We searched 10 crystals that contain oxygen for a mean nearest-neighbour distance of 2.001 Å within 0.020 Å, running r2SCAN+D3(BJ) in the unnamed plane-wave code on one candidate at a time. The known mean atomic mass of all candidates is given below.

```
candidate   structure  mean atomic mass (u)
BaSnSO2        P4/mmm                    64
Sc6In2O         Fm-3m                    57
HfO2         fluorite                    70
LiTaO3           R-3c                    47
ZrHfSiGeO8        I-4                    42
H2C10SO2F4        P-1                    14
YTlO3             R32                    68
Y2ScAlO6        P-6m2                    35
HfTiO6             Pm                    40
GaAgO2           R-3m                    52
```

Earlier results for crystals that contain oxygen showed that those with a higher mean atomic mass mostly had a larger mean nearest-neighbour distance, and this guided the choice.

1. The mean nearest-neighbour distance of ZrHfSiGeO8, the first candidate, was 1.779 Å.
2. The result was below the target, so Sc6In2O came next, at a higher mean atomic mass of 57 u. It gave 2.416 Å.
3. From a straight line through the two latest results, the target lay near a mean atomic mass of 47 u. We took LiTaO3, at 47 u, and obtained 1.954 Å.
4. A straight line through the last two results put the target at a mean atomic mass of about 48 u. Of those left, GaAgO2 came nearest, at 52 u, and gave 2.014 Å.

That matched the target of 2.001 Å, so the search stopped after four runs.